Here's the question: at which biaxial strain in the (001) plane does the band gap of MoO3 (P2_1/m) reach 4.21 eV, to within 0.02 eV? We answer it with GLLB-SC calculations in GPAW 26.7.0. One thing to keep in mind is that the structures were relaxed beforehand with a different method, r2SCAN+rVV10. Our options for the calculation are 0, +1.5, +3 and +4.5 %. Any answer has to be one of these.

We start at 0 % and get 3.70 eV. Look at where we started: an end of the range, and the value was already too low. Only one direction is left, so we go to +1.5 %, which gives 3.95 eV.

Drawing a straight line through these two points, the target falls at roughly +3.1 %. We go to +3 %, the closest setting we can use, and get 4.15 eV. Still short of the target after that step, so the next run goes further, to +4.5 %. It gives 4.21 eV. That is within the tolerance, so we stop.